**Selecting among crystals of space group R-3m by elastic constant C44**

Calculations with PET-OMat-S in UPET 0.3.1 are run on one candidate at a time to find which of 12 crystals of space group R-3m has an elastic constant C44 of 194 GPa, within 7 GPa. Earlier calculations supply the mean nearest-neighbour distance of the candidates, and the table below gathers these values.

<table>
<tr><th>candidate</th><th>mean nearest-neighbour distance (Å)</th></tr>
<tr><td>Nb5C2N3</td><td>2.21</td></tr>
<tr><td>SrZrN2</td><td>2.38</td></tr>
<tr><td>TiAl4Co</td><td>2.50</td></tr>
<tr><td>Ba2PBr</td><td>3.29</td></tr>
<tr><td>Ta3Nb2C5</td><td>2.24</td></tr>
<tr><td>Li2Al4NiPt</td><td>2.55</td></tr>
<tr><td>Cu2PI</td><td>2.53</td></tr>
<tr><td>ScTlTe2</td><td>3.09</td></tr>
<tr><td>TiCr4C5</td><td>2.05</td></tr>
<tr><td>FeCo2Pt4</td><td>2.64</td></tr>
<tr><td>Li2Cr3SeO8</td><td>1.97</td></tr>
<tr><td>Si5SnN8</td><td>1.85</td></tr>
</table>

Among crystals of space group R-3m, earlier results indicate that a larger mean nearest-neighbour distance mostly goes with a lower elastic constant C44, so the search was steered by the mean nearest-neighbour distance of each candidate. The first candidate is FeCo2Pt4, which gives 69 GPa. To bring the value up, the search turns to Si5SnN8, which has a smaller mean nearest-neighbour distance of 1.85 Å. Its result is 192 GPa. This crystal is the one that was looked for, and the search stopped here.